### Finding the biaxial strain in the (0001) plane that sets the in-plane stress of Li2TaNbO6 (R3)

This search looks for the biaxial strain in the (0001) plane at which Li2TaNbO6 (R3) has an in-plane stress of 4.77 GPa, within 0.50 GPa. Each run uses PBE in Quantum ESPRESSO. Runs are available only at -2.4, -1.2, +1.2 and +2.4 %.

The search starts at -2.4 %. The result is -5.66 GPa. The last result was too low. The next setting was chosen on the side indicated by a known effect. That effect is that more stretching needs more tensile stress. With +1.2 %, the value is 2.57 GPa.

A straight line through the last two results meets the target near +2.2 %. The run at +2.4 % gives 4.74 GPa. The search finished after three runs. The last result is within the tolerance.